Which pressure brings the lattice parameter a of TiSiO4 (F-43m) to 7.800 Å, within 0.008 Å? The answer is sought with PBEsol in VASP. Calculations are available only at the following settings: 0, 2, 4 and 6 GPa.

We start at 0 GPa and obtain 7.908 Å. So far the result is too high. It is known that pressure usually shortens the lattice parameters. The search therefore continues with 2 GPa and obtains 7.864 Å. From the last two runs, a linear estimate gives about 4.9 GPa. The closest available setting, 4 GPa, yields 7.823 Å. A straight line through the last two runs reaches the target at about 5.1 GPa. The nearest available setting is 6 GPa, which gives 7.785 Å. Neither 4 GPa nor 6 GPa gives a result within the tolerance, although the target of 7.800 Å falls between them and no setting lies in between. Of the two, 6 GPa comes closer, with 7.785 Å. A straight line through both results meets the target at roughly 5.2 GPa.